Here the biaxial strain in the (0001) plane serves as the setting to be tuned. The goal is a volume per atom of 15.228 Å³ for Li3P (P6_3/mmc), within 0.040 Å³, as calculated with PBEsol in Quantum ESPRESSO 7.5. The available runs cover the settings 0, +1, +2 and +3 %. No other setting can be run.

The initial setting is +2 %. It gives 14.913 Å³.

The value obtained so far was too low. It is known that stretching a crystal usually gives it more volume. The next run therefore used +3 %, on the side this points to. It gave 15.201 Å³. This value is within the tolerance. The search ends after two runs.